Out of 10 crystals of two elements we seek one whose bulk modulus is 39.74 GPa to within 6.00 GPa, computing the bulk modulus for one candidate at a time with vdW-DF-C09 in SIESTA 5.4.2.

The mean nearest-neighbour distance of each candidate is known from earlier calculations and is listed in the table below.

\begin{tabular}{lr}
\hline
candidate & mean nearest-neighbour distance (Å) \\
\hline
WO3 (P6/mmm) & 1.9085 \\
SnS2 (CdI2 type) & 2.6050 \\
Mg3P2 (P-3m1) & 2.6015 \\
BP (wurtzite) & 1.9724 \\
SiGe (zinc blende) & 2.4221 \\
CdCl2 (R-3m) & 2.6415 \\
In2Te5 (I4/m) & 2.8875 \\
BiSb (R3m) & 3.0299 \\
MnCl2 (R-3m) & 2.5201 \\
BN (P6\_3/mmc) & 1.4579 \\
\hline
\end{tabular}

The choice of candidates is guided by a trend seen in earlier results for crystals of two elements: where the mean nearest-neighbour distance is larger, the bulk modulus is mostly lower.

Starting with SiGe, the calculated bulk modulus is 77.40 GPa.

Since the value is too high, the next crystal should have a larger mean nearest-neighbour distance. The choice is SnS2, at 2.6050 Å, and it yields 41.28 GPa.

This value satisfies the tolerance, and the search among the crystals stops with this one.